This entry records a search among 10 crystals that contain tin for one with a formation energy of -2.384 eV/atom, within 0.100 eV/atom. Candidates are calculated one after another with WC, using ABINIT.

The volume per atom of each candidate, known from earlier calculations, is listed below.

| candidate | volume per atom (Å³) |
|---|---|
| LiAlPtSn (F-43m) | 16.157 |
| Si5Sn (P3m1) | 22.165 |
| SiSn3 (P-4m2) | 30.855 |
| TiSnO3 (P4mm) | 12.914 |
| SnS (rock salt) | 23.760 |
| Si5Sn (I-4m2) | 22.114 |
| LiCdPtSn (F-43m) | 17.323 |
| TiSnO3 (cubic perovskite) | 11.866 |
| LiMgPtSn (F-43m) | 16.629 |
| LiInPtSn (F-43m) | 17.965 |

The choice is guided by earlier results for crystals that contain tin: in these, the formation energy is mostly higher where the volume per atom is larger.

Starting with LiCdPtSn, the result is -0.512 eV/atom. Too high, so TiSnO3 (cubic perovskite) is chosen next for its smaller volume per atom of 11.866 Å³. Its result is -2.286 eV/atom. This crystal is therefore the one that was looked for, and no further candidates need checking.